We search for the biaxial strain in the (110) plane that brings the density of ZrHfTi2O8 (P-4m2) to 5.47 g/cm³, allowing 0.01 g/cm³, using AM05 in SIESTA. The setting can take the values -2.4, -1.6, -0.8 and 0 %, and runs at intermediate settings are not possible.

The first run, at -1.6 %, gives 5.43 g/cm³.

The value so far is too low. Since stretching a crystal usually lowers its density, the next run moves to -2.4 %. It gives 5.47 g/cm³.

With this, the target is met and the search is complete.